Among 10 crystals that contain tin, we look for one whose density is 8.91 g/cm³, to within 0.10 g/cm³. Each candidate is calculated in turn with MACE-MPA-0, using MACE 0.3.16. What we know in advance is the mean atomic mass of each candidate, shown in the table below.

| candidate | mean atomic mass (u) |
|---|---|
| Mn3SnN (P-4m2) | 59.5 |
| KYSn2O6 (Fm-3m) | 46.1 |
| In7Au4Sn (P-43m) | 142.5 |
| Zr3Hf4Sn (Pmm2) | 138.3 |
| RbK3Sn2I12 (P1) | 109.1 |
| EuSnN2 (P3m1) | 74.7 |
| SiGeSn2O8 (Pmmn) | 38.8 |
| Yb2TiSnO6 (P4/mmm) | 60.9 |
| Pd3Sn4 (C2/m) | 113.4 |
| Ti2Sn3O10 (Cmm2) | 40.8 |

For crystals that contain tin, previous results indicate that the mean atomic mass and the density tend to rise together, those with a higher mean atomic mass mostly having a higher density. We use this to pick candidates. The search starts with Zr3Hf4Sn. Its density is 10.15 g/cm³. Too high. Following the rule of thumb, we choose Pd3Sn4, whose mean atomic mass of 113.4 u is lower, and find 8.88 g/cm³. Its result lies within the tolerance of the target, so this is the crystal sought, found after two runs.